**Screening crystals that contain antimony by maximum atomic spin moment**

Among 13 crystals that contain antimony, one with a maximum atomic spin moment of 2.63 μB within 0.20 μB is the goal. We compute the maximum atomic spin moment candidate by candidate with PBE+U in VASP 6.6.1.

Previous calculations fix the volume per atom of every candidate. The table below gathers these results.

```
candidate,volume per atom (Å³)
Sr3FeSbO6 (R-3c),15.24
V4Sb2O11 (C2/m),12.17
Eu3ZrBi3Sb2 (P6_3/mcm),30.55
EuAg2Sn3Sb (Pnma),26.32
MnFe3Sb8O16 (C222),16.84
Mn2Sn4Sb2O13 (Imm2),13.29
Sr2CoSbO5 (Ima2),15.37
Mn5SbO8 (R-3m),12.63
Na5MnSbO6 (P-31c),14.46
RbV2SbO7 (P2/c),14.33
Gd2ZnSb2 (Ibam),27.27
Ni6SbAsO12 (F-43m),10.80
Mn6FeSbO12 (Cm),11.06
```

For crystals that contain antimony, earlier results link a larger volume per atom to a larger maximum atomic spin moment in most cases, and the search relies on this link. We begin with Ni6SbAsO12 and obtain 1.69 μB. Since the value is too low, the search moves to RbV2SbO7, whose volume per atom is larger at 14.33 Å³. Its result is 1.06 μB. Contrary to the rule of thumb, RbV2SbO7 takes the result further from the target. The volume per atom evidently does not decide everything, and we continue. To raise the result, the next candidate is MnFe3Sb8O16, whose volume per atom of 16.84 Å³ is larger. It gives 4.61 μB. The linear estimate from the two latest results points to a volume per atom near 15.44 Å³. The closest remaining candidate is Sr2CoSbO5, at 15.37 Å³, which yields 2.62 μB. This crystal is the one the search looks for, so the search ends.